### Data for GeO2 (rutile): minimum direct gap against pressure

Sought: the pressure that gives GeO2 (rutile) a minimum direct gap of 1.52 eV, within 0.04 eV. All runs were made with PBE+D3 in SIESTA 5.4.2. No settings other than 0, 5, 10 and 15 GPa were considered in the calculations.

The value obtained in the first run, at 0 GPa, is 0.71 eV.
A value that was too low was obtained in the first run, which used one of the two extreme settings. The remaining candidates all lay on one side, and 5 GPa was taken next. The result was 0.97 eV.
The last two runs, joined by a straight line, place the target at about 15.6 GPa. At 15 GPa, the nearest setting available, 1.50 eV is obtained.
The deviation from the target is within the tolerance. The search was therefore closed.